For V3Ge (Pm-3n), at which pressure does the density come to 7.54 g/cm³ within 0.02 g/cm³? This is settled by PBEsol calculations in the unnamed code. Only -2, -1, 0, 0.3, 0.7, 3, 5, 7.5 and 10 GPa are on offer as run settings.

A first calculation at 0 GPa comes out at 7.19 g/cm³. Current result too low. Physically, pressure raises the density. That points towards 5 GPa, which returns 7.36 g/cm³. A straight line through the last two runs reaches the target at about 10.29 GPa. The nearest setting available is 10 GPa, which gives 7.53 g/cm³. This meets the target of 7.54 g/cm³ to within the tolerance, and the search ends.

All runs so far, in the order they were made:

```
pressure (GPa)  density (g/cm³)
0                          7.19
5                          7.36
10                         7.53
```